For AlInCu2O4 (P-3m1), I searched for the strain along [0001] under uniaxial stress that gives a minimum direct gap of 1.327 eV within 0.005 eV, using calculations with PBE+D3(BJ) in Quantum ESPRESSO 7.5. Before these calculations, I had relaxed the crystal structures with PBE. I could only run the calculations at -1.5, -1, -0.5 and 0 %.

The first calculation was at 0 %, and the result was 1.227 eV. The starting setting was already at the limit of the range, and the value was too low, so only one direction was left to search. The run with -0.5 % gave 1.262 eV. A linear estimate from the last two runs put the target at about -1.43 %. I could not use that value exactly, so I ran -1.5 % instead and obtained 1.328 eV. That is close enough to the target of 1.327 eV, and the search ended after three runs.

The table below lists all of my runs in the order I made them.

| strain (%) | minimum direct gap (eV) |
|---|---|
| 0 | 1.227 |
| -0.5 | 1.262 |
| -1.5 | 1.328 |